For MnFeBi2O6 (R3), the biaxial strain in the (0001) plane is varied until the strain normal to the plane is within 0.400 % of -3.036 %. The runs use PBEsol in VASP. The available settings are limited to -3, -1.5, +1.5 and +3 %.

A first run at +3 % yields -3.751 %. The value so far is too low. Since a crystal that is stretched in a plane usually gets thinner across it, the next setting is -1.5 %, which gives 1.933 %. With the target bracketed by -1.5 % and +3 %, the next setting is +1.5 %. The result is -1.923 %. The results for +1.5 % and +3 % enclose -3.036 %, yet both fall outside the tolerance, and these two settings are neighbours. The best available result is therefore -3.751 %, from +3 %. On a straight line between the two, the target is reached at about +2.4 %.